The aim of this part was to find the biaxial strain in the (001) plane at which the band gap of ZrSi4GeN8 (Pm) reached 2.247 eV, within 0.020 eV. To answer this, calculations were run with PBE in SIESTA. Because runs were possible at -3.6, -2.4, -1.2 and 0 % only, the search was restricted to this set of settings.

At 0 %, the first calculation gave 2.396 eV.
With the first result too high at the outermost setting, only one direction was left to search. I then ran −1.2 %, and it gave 2.345 eV.
A linear estimate from the last two runs put the target at about −3.5 %. The closest setting available was −3.6 %, and the run there gave 2.087 eV.
A linear estimate based on the last two runs gave about −2.1 %. The run at the nearest available setting, −2.4 %, gave 2.256 eV.
Since this lay within the tolerance, no further runs were needed, and four runs had been made in total.

The table below gives every run that was made, in the order in which it was done.

| strain (%) | band gap (eV) |
|---|---|
| 0 | 2.396 |
| −1.2 | 2.345 |
| −3.6 | 2.087 |
| −2.4 | 2.256 |